For LaScAl2O6 (P4/mmm), the mean nearest-neighbour distance should reach 1.9570 Å, within 0.0030 Å. The pressure needed is found with PET-MAD-S 1.6 in UPET 0.3.1. The choice is limited to 0, 5, 10 and 20 GPa, since runs are possible only there.

The first run, at 0 GPa, gives 1.9866 Å.
The value so far is too high. Since pressure usually brings the atoms closer together, the next setting is 5 GPa, which gives 1.9718 Å.
Through the last two results, a straight line meets the target at about 10.0 GPa, so the next run is at 10 GPa. It gives 1.9582 Å.
The result is within the tolerance, and no further run is needed.